Which of these 13 crystals that contain platinum has a net spin moment per atom of 2.116 μB, within 0.060 μB? To answer that, the candidates were calculated one at a time with AM05 in SIESTA 5.4.2. Before these calculations, the structures were relaxed with PBEsol, which is a different method from the one used for the values here. We already have the density of states near the Fermi level of each candidate from previous calculations. They are:

```
candidate    structure  DOS within 0.2 eV of the Fermi level (states/eV per atom)
MnPd2Pt2Ru3       Pmmm                                                       1.20
NiPt           WC type                                                       1.74
Fe5Ni2Pt3       P4/mmm                                                       0.74
Co2PdPt           Pmmm                                                       1.21
Co5Ni2Pt3       P4/mmm                                                       1.32
Co3NiPt           P3m1                                                       0.94
FePt         CsCl type                                                       1.49
FePt              R-3m                                                       0.77
MnCo3Pd2Pt2       Pmmm                                                       1.54
Mn2PdPt           Pmmm                                                       0.47
MnFeCo3Pt3        P4mm                                                       1.14
Mn5Ni2Pt3       P4/mmm                                                       0.65
MnFePt6          Fm-3m                                                       0.88
```

For crystals that contain platinum, earlier results suggest a trend: the density of states near the Fermi level and the net spin moment per atom tend to move in opposite directions, so those with a higher density of states near the Fermi level mostly have a smaller net spin moment per atom. This guides which one to pick. Starting with NiPt, the calculated net spin moment per atom is 0.531 μB. The value is too low. Going to a lower density of states near the Fermi level leads to Mn5Ni2Pt3 at 0.65 states/eV per atom, which gives 2.127 μB. This is close enough to the target of 2.116 μB, so the search ends here, after two runs.